The question was at which biaxial strain in the (001) plane the density of PtSnS4 (C2/m) would come to 5.574 g/cm³, with a tolerance of 0.020 g/cm³. Calculations with PET-MAD-S 1.6+D3(BJ) in UPET were used to answer it. Runs were limited to -1.5, 0, +1.5 and +3 %, and the answer was sought among these settings only.

The search began with a run at 0 % and a result of 5.841 g/cm³. So far the value had been too high. It is established that stretching a crystal usually lowers its density, so +3 % was chosen for the next run, and it gave 5.587 g/cm³. That result was close enough to 5.574 g/cm³, so the search stopped after two runs.